Crystals of space group Pm: identification of a crystal with a specified shear modulus

Task: among 11 crystals of space group Pm, find one with a shear modulus of 79 GPa ± 3 GPa. Candidates are calculated one by one with PET-MAD-S 1.6 in UPET.

The volume per atom of each candidate, taken from earlier calculations, is listed below.

\begin{tabular}{lr}
\hline
candidate & volume per atom (Å³) \\
\hline
Ge4Te3Se & 26.979 \\
MgCd3SeS3 & 25.483 \\
Ti4Pd3PtSi8 & 14.641 \\
HfTi3Si2Ge2 & 15.968 \\
Ga10Sb7As2P & 26.749 \\
ZrTaSiGe & 16.822 \\
Al2InSbAs4 & 26.516 \\
Si2Ge9C5 & 16.443 \\
Ta4Nb4As3P5 & 16.453 \\
Al2GaIn2Sb3As2 & 28.744 \\
HfTi2TaSi8 & 14.731 \\
\hline
\end{tabular}

The selection was guided by earlier results for crystals of space group Pm, according to which those with a larger volume per atom mostly have a lower shear modulus.

The first candidate is Ga10Sb7As2P. Its shear modulus comes out as 33 GPa.

Since the result is too low, ZrTaSiGe follows, its volume per atom being smaller at 16.822 Å³. It gives 81 GPa.

This crystal is the one sought, and the search ends here.